# A screen of crystals of two elements for a given maximum zone-centre phonon frequency without LO shift

The aim is to find, among 12 crystals of two elements, one with a maximum zone-centre phonon frequency without LO shift of 3119 cm⁻¹ (tolerance 20 cm⁻¹). Candidates are calculated one by one using rVV10 in the unnamed plane-wave code. The candidates and their mean nearest-neighbour distances, as obtained in earlier calculations, are as follows:

<table>
<tr><th>candidate</th><th>structure</th><th>mean nearest-neighbour distance (Å)</th></tr>
<tr><td>WO2</td><td>P6_3/mmc</td><td>2.0661</td></tr>
<tr><td>GaSe</td><td>C2/m</td><td>2.4907</td></tr>
<tr><td>InTe</td><td>P-6m2</td><td>2.8693</td></tr>
<tr><td>GaN</td><td>P-6m2</td><td>1.8710</td></tr>
<tr><td>LiAu</td><td>CsCl type</td><td>2.7279</td></tr>
<tr><td>PbS</td><td>rock salt</td><td>3.0151</td></tr>
<tr><td>SnF4</td><td>C2/c</td><td>2.0803</td></tr>
<tr><td>SiSe2</td><td>CdI2 type</td><td>2.5105</td></tr>
<tr><td>H5C7</td><td>P2_1</td><td>1.1442</td></tr>
<tr><td>CoCl3</td><td>P3_212</td><td>2.2700</td></tr>
<tr><td>SiO2</td><td>CdI2 type</td><td>1.8136</td></tr>
<tr><td>Li2Mg</td><td>cubic Laves</td><td>2.9008</td></tr>
</table>

The choice was guided by earlier results for crystals of two elements: where the mean nearest-neighbour distance is larger, the maximum zone-centre phonon frequency without LO shift is mostly lower. The search begins with SiO2, whose maximum zone-centre phonon frequency without LO shift comes out at 807 cm⁻¹. To bring the value up, a candidate with a smaller mean nearest-neighbour distance is needed. H5C7, whose mean nearest-neighbour distance is 1.1442 Å, gives 3129 cm⁻¹. As this is close enough to the target of 3119 cm⁻¹, no further crystals were examined.